Biaxial strain in the (001) plane needed to reach a target volume per atom in Ti5NbO12 (C2/m)

At which biaxial strain in the (001) plane does the volume per atom of Ti5NbO12 (C2/m) reach 10.350 Å³, within 0.020 Å³? This is answered here by calculations with PET-MAD-S 1.6 in UPET. For this question, results exist at -2.4, -1.6, -0.8 and 0 % only.

The search starts at 0 %, and the value there is 10.646 Å³.

The value so far is too high. Since stretching a crystal usually gives it more volume, the next setting to try is -1.6 %, which gives 10.416 Å³.

From the last two runs, a linear estimate places the target at roughly -2.06 %. The next run is at -2.4 %, the closest available setting, and yields 10.306 Å³.

The search ends without a match. Settings -2.4 % and -1.6 % sit next to each other and their results enclose 10.350 Å³, yet both fall outside the tolerance. The best available choice is -2.4 %, giving 10.306 Å³, and a straight line between the two results would reach the target near -2.08 %.

The complete set of runs described here is given in the table that follows, in chronological order.

| strain (%) | volume per atom (Å³) |
|---|---|
| 0 | 10.646 |
| -1.6 | 10.416 |
| -2.4 | 10.306 |